## Adjusting share of Na replaced by K to reach a target mean nearest-neighbour distance in NaH (rock salt)

For NaH (rock salt), the share of Na replaced by K is varied until the mean nearest-neighbour distance comes to 2.45 Å within 0.03 Å, with each run calculated by PBEsol+D3 in SIESTA. The available settings are 0, 25, 50, 75 and 100 %, and runs at settings in between are not possible.

A first run at 75 % comes out at 2.71 Å.
That is too high, and one run does not show which way to go, so a second run follows at 100 %. It gives 2.78 Å.
Wrong direction. Turning to the other side, 50 % gives 2.62 Å.
Not far enough yet. Continuing in the same direction to 0 % gives 2.37 Å.
A straight line through the last two runs reaches the target at about 16 %. The nearest available setting is 25 %, which gives 2.51 Å.
The search ends without a setting that meets the tolerance. Results for the neighbouring settings 0 % and 25 % bracket 2.45 Å, yet both miss it. Closest is 25 %, with 2.51 Å, and linear interpolation places the target near 14 %.

The table below lists every run described above, in the order in which it was made.

| share replaced (%) | mean nearest-neighbour distance (Å) |
|---|---|
| 75 | 2.71 |
| 100 | 2.78 |
| 50 | 2.62 |
| 0 | 2.37 |
| 25 | 2.51 |